### Finding the share of Te replaced by Se that gives W3MoTe8 (Pm) the wanted mean nearest-neighbour distance

At what share of Te replaced by Se does the mean nearest-neighbour distance of W3MoTe8 (Pm) come to 2.7218 Å, within 0.0100 Å? This is settled by calculations with the unnamed plane-wave code using PBE+D3(BJ). Only the settings 0, 12.5, 50, 87.5 and 100 % are accessible to the calculations, which restricts the comparison to these points.

The opening run is made at 50 % and returns 2.6142 Å. The first value undershoots, and to learn which way to proceed a run at 0 % is added, which gives 2.7422 Å. A straight line through the last two runs reaches the target at about 8 %, and the nearest available setting, 12.5 %, gives 2.7165 Å. This value is within the tolerance of the target, so no further runs were needed, and the search was complete after three runs.